Which pressure brings the mean nearest-neighbour distance of Hf2TiMoSi4 (Pmmm) to 2.554 Å, within 0.001 Å? Calculations with PET-OMAD-S in UPET can answer this. Calculations can only be run at the following settings: 0, 3, 6 and 9 GPa.

At 0 GPa, the calculation gives 2.571 Å. Because pressure usually brings the atoms closer together, and the current value is too high, the appropriate next step is 3 GPa. The run there gives 2.563 Å. A straight line through the last two runs reaches the target at about 6.4 GPa. The nearest available setting is 6 GPa, which gave 2.554 Å. The result is within the tolerance, which ends the search after three runs.

The full set of runs, in the order in which they were carried out, is given below.

| pressure (GPa) | mean nearest-neighbour distance (Å) |
|---|---|
| 0 | 2.571 |
| 3 | 2.563 |
| 6 | 2.554 |